**Searching among films that contain magnesium for a wanted surface energy**

Among 12 films that contain magnesium, I searched for the one whose surface energy is 0.48 J/m², with a tolerance of 0.06 J/m². I calculated the surface energy for each candidate in turn using LDA in VASP 6.6.1. From earlier calculations, I already knew the mean nearest-neighbour distance of each candidate. These values are listed here:

```
candidate,crystal structure,film,mean nearest-neighbour distance (Å)
MgSn2Br6(10-10),P-31m,18.2 Å,2.695
MgSe(001),rock salt,8.2 Å,2.646
MgZn2CdO4(11-20),P3m1,4.9 Å,1.911
MgB2(11-20),P6/mmm,10.6 Å,1.927
MgSiO3(001),Pnma,9.5 Å,1.802
MgS(10-10),P6_3mc,10.3 Å,2.362
Mg4CdO5(010),Immm,6.5 Å,2.105
MgTe(10-10),wurtzite,4.0 Å,2.695
Mg2SeS(11-20),R3m,18.2 Å,2.432
Mg2PtSi(10-10),P6_3/mmc,3.7 Å,2.374
MgCuO2(001),I4_1/amd,4.5 Å,2.000
MgGeN2(100),Pna2_1,10.9 Å,1.853
```

I chose the next candidate based on earlier results for films that contain magnesium, where a larger mean nearest-neighbour distance usually comes with a lower surface energy. For MgS(10-10), the first candidate, I got a surface energy of 0.79 J/m². The value was too high. I therefore picked Mg2SeS(11-20), with a larger mean nearest-neighbour distance of 2.432 Å, and got 0.62 J/m². To bring the result down, I went to MgSe(001), which has a larger mean nearest-neighbour distance (2.646 Å). Its result was 0.49 J/m². So this is the crystal I was searching for, and I stopped at this point.